### BaSrZr2O6 (Pmm2): adjusting biaxial strain in the (001) plane to reach a prescribed minimum direct gap

The aim is to find the biaxial strain in the (001) plane at which the minimum direct gap of BaSrZr2O6 (Pmm2) reaches 4.16 eV, within 0.01 eV. This is determined by a series of r2SCAN calculations in the unnamed plane-wave code. Calculations are available only at the following settings: -1.5, -0.75, 0, +0.75 and +1.5 %.

A first calculation is made at -1.5 % and returns 4.25 eV. The first run lay at the limit of the available settings, and its value is too high. Of the settings left, 0 % is taken next. The result is 4.09 eV. The last two results, joined by a straight line, point to about -0.66 %. Calculation at the nearest available setting, -0.75 %, returns 4.16 eV. With this result inside the tolerance, the search is complete after three runs.